Among 13 crystals that contain indium, the task is to identify a crystal whose mean nearest-neighbour distance equals 2.576 Å within 0.020 Å. Each candidate in turn is calculated with PET-OMat-S+D3(BJ) in UPET.

The following table gives the mean atomic mass of each candidate, which is known beforehand.

```
candidate,mean atomic mass (u)
In2SeS (Pm),85.17
AlInAsP (Pmm2),61.92
NaInTe2 (I4/mcm),98.25
Al3GaIn2Sb6 (C2),92.57
GaInS2 (P-3m1),62.17
GaInP2 (Pmc2_1),61.62
Al3InN4 (Cm),31.47
Ga3InTeSe3 (P3m1),86.06
In4SeC2S (I-4),74.29
Al5In3Sb4As2P2 (Cm),73.64
K2AlInTe4 (I-42m),91.30
In3Se2S (Cm),89.08
InBi2SbTe3Se3 (Cm),127.43
```

Earlier results for crystals that contain indium indicate that a higher mean atomic mass mostly goes together with a larger mean nearest-neighbour distance. The choice of candidates was based on this. As a starting point, Al3InN4 is calculated, giving a mean nearest-neighbour distance of 1.922 Å. As this is below the target, the next candidate is In2SeS, whose mean atomic mass of 85.17 u is higher. Its calculation yields 2.571 Å. With this result the search is complete: this crystal is the one that was looked for, and it took two runs to find it.